At which biaxial strain in the (001) plane does the minimum direct gap of LaAlO3 (cubic perovskite) come to 5.114 eV, within 0.020 eV? This is answered with calculations in GPAW 26.7.0, using HSE06@PBE. The structures used here were not relaxed with the same method. Their relaxation had been done with PBEsol. Runs can be carried out at 0, +0.8, +1.6 and +2.4 % and at no other settings.

The first setting tried is 0 %. The calculation gives 5.347 eV. With the starting setting at the edge of what is available and its result above the target, the search can only proceed in one direction. It moves to +1.6 %, where the calculation returns 5.108 eV. That meets the target of 5.114 eV. No further runs are needed.